The goal is a minimum direct gap of 2.2 eV, within 0.2 eV. We test 11 crystals of space group P2_1/c one by one, using HSE06@PBE in GPAW. The crystal structures were relaxed with PBE beforehand.

Below, each candidate appears with its known mean atomic mass.

```
candidate  mean atomic mass (u)
Ca3WO6                    40.01
HfSe2                    112.14
Ca2Bi2O5                  64.23
SrLiSbS3                  52.08
HfO2                      70.16
Y2MgZrO6                  38.93
CaBeS4                    29.56
Hg3Cl2O2                 100.67
HfGeO4                    52.52
CsHSO4                    32.85
HfS2                      80.87
```

The choice follows a trend from earlier results for crystals of space group P2_1/c: where the mean atomic mass is higher, the minimum direct gap is mostly smaller.

1. We start with CaBeS4. It gives 3.2 eV.
2. Since the value is too high, we try Y2MgZrO6. Its mean atomic mass of 38.93 u is higher. The result is 5.9 eV.
3. The result for Y2MgZrO6 moved away from the target, against the rule of thumb. So mean atomic mass is not all that counts. The search goes on. Since the value is too high, we try HfS2. Its mean atomic mass of 80.87 u is higher. The result is 2.1 eV.

The tolerance is met. The search is complete after three runs.